To find a crystal among 13 crystals of space group I-42d whose lattice parameter a is 6.4795 Å, within 0.0300 Å, we run vdW-DF-C09 calculations in SIESTA for one candidate at a time. The mean atomic mass of each candidate is already known and is listed below.

| candidate | mean atomic mass (u) |
|---|---|
| AlCuTe2 | 86 |
| GaCuTe2 | 97 |
| CdGeAs2 | 84 |
| CdGeN2 | 53 |
| GaAgSe2 | 84 |
| CaGeN2 | 35 |
| AgGaS2 | 60 |
| AgInTe2 | 119 |
| GaCuSe2 | 73 |
| CaTiN2 | 29 |
| CdGeP2 | 62 |
| InCuTe2 | 108 |
| AlCuSe2 | 62 |

Earlier results for crystals of space group I-42d show that those with a higher mean atomic mass mostly have a larger lattice parameter a. This guides the choice of the next candidate.

A first calculation for AgGaS2 yields a lattice parameter a of 5.7444 Å.

The value lies below the target, so the next candidate should have a higher mean atomic mass. We choose InCuTe2 (108 u) and obtain 6.2458 Å.

Since the result is too low, we move to AgInTe2, whose mean atomic mass of 119 u is higher. Its result is 6.4915 Å.

This settles the question: AgInTe2 gives 6.4915 Å, close enough to 6.4795 Å, after three runs.